## Ru3Mo2 (P3m1): finding the strain along [0001] under uniaxial stress for a given volume per atom

We seek the strain along [0001] under uniaxial stress at which Ru3Mo2 (P3m1) has a volume per atom of 14.09 Å³ (tolerance 0.01 Å³). The volume per atom is calculated with PET-OMAD-S, using UPET. Restrict the search to -0.75, 0, +0.75 and +1.5 %, since these are the only settings at which runs can be carried out.

A first calculation at 0 % yields 14.14 Å³.

At present the value is too high. It is known that stretching a crystal usually gives it more volume, so the search moves to −0.75 %. This gives 14.09 Å³. This is within the tolerance of the target, so the search ends here.